Dependence of the minimum direct gap of ZnCdTeSe (P3m1) on biaxial strain in the (10-10) plane

The aim was to find the biaxial strain in the (10-10) plane for which the minimum direct gap of ZnCdTeSe (P3m1) equals 0.37 eV within 0.01 eV. All runs used PBE in GPAW. Calculations are available only at the following settings: -1.5, 0, +1.5 and +3 %.

An initial calculation at 0 % yields 0.65 eV. The result is too high. Because one run does not reveal the trend, a further calculation at +1.5 % was carried out, giving 0.51 eV.

A straight line through the last two runs reaches the target at about +3.0 %. The nearest available setting, +3 %, gives 0.37 eV. This lies within the tolerance of the target value, and the search therefore stops here.